My aim was a crystal with an ionisation energy of 4.48 eV, within 0.09 eV, chosen from 14 films with (100) faces. I calculated each candidate's ionisation energy in turn with TPSS in VASP. All structures were first relaxed with PBE, and the calculations start from those. I started from earlier calculations, which provide the band gap of every candidate, as listed below.

\begin{tabular}{lrrr}
\hline
candidate & crystal structure & film & band gap (eV) \\
\hline
TiBrCl(100) & P4/nmm & 11.5 Å & 1.022 \\
Cd5TeSe4(100) & I-4m2 & 8.9 Å & 1.337 \\
Al2Ga3SbN6(100) & – & 10 Å, Sb at the surface & 2.291 \\
SrSnN2(100) & P4/nmm & 4.0 Å & 0.516 \\
Ta2Nb3N5(100) & C2 & 5.2 Å & 0.150 \\
SiGe2(100) & Pmn2\_1 & 4.0 Å, H-capped & 2.214 \\
ZnCd2Se3(100) & I-4m2 & 8.5 Å & 1.587 \\
SiGe(100) & Pmma & 15.8 Å, H-capped & 0.860 \\
In5As2P3(100) & I-4m2 & 6.4 Å & 0.582 \\
Mg5TeSe3S(100) & Imm2 & 6.4 Å & 2.224 \\
Ga2AsP(100) & – & 8 Å, As at the surface & 1.645 \\
SiSn(100) & Pmma & 10.5 Å, H-capped & 0.938 \\
TiSiO4(100) & Cmmm & 12.6 Å & 1.423 \\
Li3PSe4(100) & I-42m & 14.9 Å & 1.468 \\
\hline
\end{tabular}

Earlier results offer a useful hint for films with (100) faces. Those with a larger band gap mostly also have a higher ionisation energy, so I chose with that in mind.

1. I began with Li3PSe4(100) and got 5.41 eV.
2. The result is above the target, so I picked SiGe(100), whose band gap is smaller at 0.860 eV. It gives 4.52 eV.

With this, the search is over: this crystal is the one I was after.